Locating the biaxial strain in the (10-10) plane at which Y2ScInN4 (R-3m) attains a given band gap

We sought the biaxial strain in the (10-10) plane at which the band gap of Y2ScInN4 (R-3m) reaches 0.72 eV to within 0.01 eV, using PBE calculations in CP2K. Runs are available at 0, +1, +2 and +3 % and at no other settings.

The first run was performed at 0 % and gave 0.85 eV. An extreme setting was used for the first run, and its value exceeded the target. The remaining candidates therefore all lay to one side of it. Moving to +2 % gave 0.76 eV. A linear estimate based on the last two runs places the target near +2.9 %. We therefore calculated at +3 %, the closest available setting, and obtained 0.72 eV. The result is within the tolerance, and no further runs were needed. In total the search took three runs.

A complete record of these runs, given in the order in which they were performed, appears in the table below.

| strain (%) | band gap (eV) |
|---|---|
| 0 | 0.85 |
| 2 | 0.76 |
| 3 | 0.72 |